The pressure at which Ca (fcc) reaches a desired volume per atom

This search asks which pressure gives Ca (fcc) a volume per atom of 40.048 Å³, to within 0.400 Å³. Each step is a MACE-MPA-0 calculation in MACE 0.3.16. Each candidate setting must come from this list: 0, 1, 2 and 4 GPa.

At 0 GPa, the calculation returns 42.621 Å³. The current value is too high. It is known that pressure lowers the volume per atom, so the search shifts to 2 GPa and finds 38.335 Å³. Drawing a straight line through the two latest points puts the target near 1.2 GPa. At 1 GPa, the nearest setting we can use, the value is 40.234 Å³. That meets the target of 40.048 Å³ within the tolerance, so no further runs are needed.